Screening crystals of space group P4/nmm that contain oxygen for a target band gap

Which of 8 crystals of space group P4/nmm that contain oxygen has a band gap of 0.5 eV, within 0.1 eV? We calculate the band gap for one candidate at a time with optB88-vdW in SIESTA 5.4.2.

Earlier calculations give the mean nearest-neighbour distance of every candidate. The values are listed below.

| candidate | mean nearest-neighbour distance (Å) |
|---|---|
| PbO | 2.379 |
| BiIO | 2.734 |
| YIO | 2.628 |
| GeO | 2.118 |
| LaIO | 2.771 |
| SrO | 2.464 |
| BaO | 2.607 |
| SnO | 2.284 |

For crystals of space group P4/nmm that contain oxygen, earlier results link the two properties. Those with a larger mean nearest-neighbour distance mostly have a larger band gap. The next candidate is chosen on this basis. First candidate: PbO. Result: 1.4 eV. The result is above the target. Next is SnO, whose mean nearest-neighbour distance is smaller, at 2.284 Å. It gives 0.5 eV. This is the crystal the search looked for.